### Selecting from films with (111) faces that contain fluorine on the basis of electron affinity

Using VASP 6.6.1 at the r2SCAN level, we calculate the electron affinity of 8 films with (111) faces that contain fluorine one at a time until a value of 2.989 eV, within 0.090 eV, is found. All structures had been optimised with PBE before the present calculations.

For each candidate, the band gap is already available from earlier calculations and is reported below.

```
candidate	crystal structure	film	band gap (eV)
CaF2(111)	–	13 Å, F at the surface	7.5
BaF2(111)	fluorite	18.0 Å	6.9
Si3F(111)	–	10 Å, H-capped, F at the surface	1.1
Sr3H2F4(111)	–	10 Å, H at the surface	4.9
Sr3Cl2F4(111)	–	10 Å, Cl at the surface	5.9
Ca2BrF3(111)	–	13 Å, Br at the surface	4.7
Ca2HF3(111)	–	13 Å, H at the surface	5.1
SrF2(111)	–	10 Å, F at the surface	7.1
```

Among films with (111) faces that contain fluorine, previous calculations show that a larger band gap generally accompanies a smaller electron affinity. The selection is informed by this correlation.

For the first candidate, Si3F(111), the calculated electron affinity is 5.816 eV.

As this exceeds the target, a crystal with a larger band gap is chosen next: Ca2BrF3(111), with 4.7 eV, which gives 3.194 eV.

With the value too high, a larger band gap is sought, and Sr3H2F4(111) (4.9 eV) is selected. It returns 0.949 eV.

On the basis of the results obtained and the rule guiding the search, the sought crystal is expected to have a band gap between 4.7 eV and 4.9 eV. None of the remaining untested candidates falls within this interval, and the search therefore ends without a match after three runs. The closest result was obtained for Ca2BrF3(111), at 3.194 eV.